The volume per atom is to be calculated with PBEsol in CP2K 2026.2, one crystal at a time, until one of 11 crystals of three elements is found with a value of 17.412 Å³, within 0.300 Å³. The mean atomic mass of each candidate is already known and is listed below.

\begin{tabular}{lrr}
\hline
candidate & structure & mean atomic mass (u) \\
\hline
LuPd2Sn & Heusler & 126.63 \\
HfGeO4 & P-42\_1m & 52.52 \\
HfGeO4 & Pmn2\_1 & 52.52 \\
HfVSi4 & Amm2 & 56.96 \\
WMoO6 & Amm2 & 46.97 \\
Ge3Sn3N8 & P-6 & 49.01 \\
Sc3Al2N5 & C2/m & 25.89 \\
CrMo2N3 & P-6m2 & 47.65 \\
Hf2TiO6 & Immm & 55.65 \\
TiGeO4 & Pmn2\_1 & 30.75 \\
TiPtGe & half-Heusler & 105.19 \\
\hline
\end{tabular}

Earlier results for crystals of three elements show that those with a higher mean atomic mass mostly have a larger volume per atom. This guides the choice of the next candidate.

Hf2TiO6 is calculated first, and its volume per atom is 10.028 Å³. The value is too low. We move to a higher mean atomic mass and take LuPd2Sn (126.63 u), which gives 18.533 Å³. A linear estimate from the last two results places the target near a mean atomic mass of 117.27 u. The closest remaining candidate is TiPtGe, with 105.19 u, which yields 17.536 Å³. This value satisfies the tolerance, and the search among the crystals stops with this one.